The band gap of SeCO (R3m) as a function of biaxial strain in the (10-10) plane

For SeCO (R3m), we search for the biaxial strain in the (10-10) plane that gives a band gap of 7.63 eV within 0.01 eV. The runs use DD-r2SCANH in the unnamed plane-wave code. The structures come from an earlier relaxation with HSE06+D3. Calculations are available only at 0, +1.5, +3 and +4.5 %.

We start at 0 %. This gives 7.37 eV. The search began at an end of the available settings. That result falls short of the target. The next candidate is +1.5 %, on the only side left. It yields 7.47 eV. The last two runs suggest, by a straight line, about +3.9 %. The closest setting we can use is +4.5 %. It yields 7.63 eV. This is within the tolerance of the target, so the search stops.